For Si3Sn2 (Imm2) I looked for the biaxial strain in the (100) plane that gives a volume per atom of 26.012 Å³, accepting a deviation of up to 0.030 Å³. The calculations were done with GFN1-xTB in tblite. Only the following settings can be run: -1, -0.5, 0, +0.5 and +1 %.

The first run, at 0 %, gives 25.709 Å³.

The value so far is too low. Since stretching a crystal usually gives it more volume, I moved to +0.5 %, which gave 25.856 Å³.

A straight line through the last two runs reaches the target at about +1.03 %. The nearest available setting is +1 %, which gives 26.001 Å³.

The result is within tolerance of the target, so no further runs are needed. Total: three runs.